Which strain along [001] under uniaxial stress gives LaC2 (I4/mmm) a density of 5.191 g/cm³? A deviation of up to 0.005 g/cm³ is accepted. The density is calculated with MACE-MPA-0 in MACE. The choice of setting is limited to -0.8, 0, +0.8 and +1.6 %.

The first run, at 0 %, gives 5.254 g/cm³. The value so far is too high. Since stretching a crystal usually lowers its density, the next setting is +0.8 %. It gives 5.224 g/cm³.

The linear estimate from the last two runs is about +1.68 %. We take +1.6 %, the nearest available, and obtain 5.193 g/cm³. This is within the tolerance. The search ends.